# Setting the transverse strain of Si3SnC4 (Amm2) by adjusting the strain along [100] under uniaxial stress

At which strain along [100] under uniaxial stress does the transverse strain of Si3SnC4 (Amm2) reach 0.34 %, within 0.03 %? Calculations with GFN1-xTB in tblite answer this. Keep in mind that the crystal can be computed at -1.6, -0.8, +0.8 and +1.6 % only.

Starting at −0.8 %, we obtain 0.17 %. The value so far is too low. Since a crystal that is stretched in one direction usually shrinks across it, the next setting to try is −1.6 %, which gives 0.35 %. This meets the target of 0.34 % within the tolerance, and the search ends. An interpolation between the runs places exactly 0.34 % at about −1.556 %.